The question is at which biaxial strain in its plane the mean nearest-neighbour distance of WMoO6 (single layer) reaches 1.827 Å, within 0.002 Å. Calculations with PBE in VASP answer it. Only the settings -2.4, -1.2, 0, +1.2 and +2.4 % are available for runs.

A first calculation at 0 % yields 1.811 Å. The value so far is too low. It is known that stretching a crystal usually moves its atoms apart. The next setting is chosen on the side this points to. That setting is +2.4 %. It gives 1.827 Å. With 1.827 Å, the run at +2.4 % lies within the tolerance. The search is complete after two runs.